# Screening crystals that contain thorium for a target density of states near the Fermi level

The search covers 10 crystals that contain thorium for a density of states near the Fermi level of 1.24 states/eV per atom ± 0.02 states/eV per atom. Each candidate is calculated separately with PBEsol in the unnamed plane-wave code.

Earlier calculations give the mean nearest-neighbour distance for each candidate:

| candidate | structure | mean nearest-neighbour distance (Å) |
|---|---|---|
| ThFe2Si2 | I4/mmm | 2.4341 |
| ThCrSe3 | Cmcm | 2.6248 |
| ThCoSi3 | I4mm | 2.4095 |
| Th3Si2 | P4/mbm | 2.8359 |
| ThNiPb | P-62m | 2.8331 |
| ThPb | I4_1/amd | 3.2894 |
| ThPd | Pnma | 2.9495 |
| ThIr2Si2 | P4/nmm | 2.5650 |
| Th2Au | I4/mcm | 3.0794 |
| ThCo2Si2 | I4/mmm | 2.4467 |

In earlier results for crystals that contain thorium, the mean nearest-neighbour distance and the density of states near the Fermi level mostly rise together. A candidate with a larger mean nearest-neighbour distance is therefore expected to have a higher density of states near the Fermi level.

The search starts with ThCo2Si2: density of states near the Fermi level is 0.75 states/eV per atom. To raise the value, Th2Au (mean nearest-neighbour distance 3.0794 Å, so larger) is tried: 1.23 states/eV per atom. Th2Au meets the target with 1.23 states/eV per atom, after two runs.